**Searching crystals with the half-Heusler structure that contain silicon for a chosen Fermi velocity**

Among 8 crystals with the half-Heusler structure that contain silicon, which has a Fermi velocity of 1.371 ×10⁵ m/s? We accept a deviation of 0.200 ×10⁵ m/s. The Fermi velocity comes from revPBE calculations in FLEUR, one candidate at a time. The structures were relaxed beforehand with PBEsol.

The candidates and their known mean atomic mass are as follows.

```
candidate	mean atomic mass (u)
TiPtSi	90
PtIrSi	138
NiPtSi	94
TaNiSi	89
NiMoSi	61
CoMoSi	61
CoPtSi	94
VNiSi	46
```

Earlier results on crystals with the half-Heusler structure that contain silicon show mean atomic mass and Fermi velocity rising together in most cases. So a higher mean atomic mass points to a higher Fermi velocity.

The first candidate is TiPtSi. Its Fermi velocity comes out as 1.798 ×10⁵ m/s.

This lies above the target. We move to a lower mean atomic mass and pick TaNiSi (89 u). It gives 3.888 ×10⁵ m/s.

The result for TaNiSi went the wrong way. The mean atomic mass does not fully control the result. The search continues. Since the value is too high, the next candidate has a lower mean atomic mass. That is NiMoSi, with 61 u. Its result is 2.086 ×10⁵ m/s.

Assuming a straight line through the last two results, the target lies at a mean atomic mass of about 50 u. We pick VNiSi, whose mean atomic mass of 46 u is closest, and get 1.427 ×10⁵ m/s.

This is the crystal we looked for.